For Ga3InSe3S (P3m1), the task is to find the strain along [0001] under uniaxial stress at which the minimum direct gap equals 0.79 eV to within 0.01 eV. The runs below are PBE+D3(BJ) calculations done in the unnamed code. The set of allowed settings is limited to 0, +0.5, +1 and +1.5 %.

The first run, at +0.5 %, gives 0.83 eV.
This is too high, and a single run does not show which way to go. So a second run is made at +1 %. It gives 0.87 eV.
A straight line through the last two runs reaches the target at about 0.00 %. The nearest available setting is 0 %, which gives 0.79 eV.
That is close enough to 0.79 eV, and no further runs are needed.

All runs described so far are summarised below, in the order in which they were performed.

| strain (%) | minimum direct gap (eV) |
|---|---|
| 0.5 | 0.83 |
| 1 | 0.87 |
| 0 | 0.79 |